The task is to find the pressure that gives GeO2 (rutile) a band gap of 1.976 eV, to within 0.020 eV. The runs use LDA in GPAW. Calculations are available only at the following settings: 0, 2.5, 5, 7.5 and 10 GPa.

Starting at 0 GPa, the run gives 1.730 eV.

Starting at an extreme setting gave a value below the target. The remaining candidates therefore all lie on one side, and 5 GPa is tried next. The result is 1.966 eV. The search is complete, since the result now meets the target of 1.976 eV within the tolerance. It used two runs.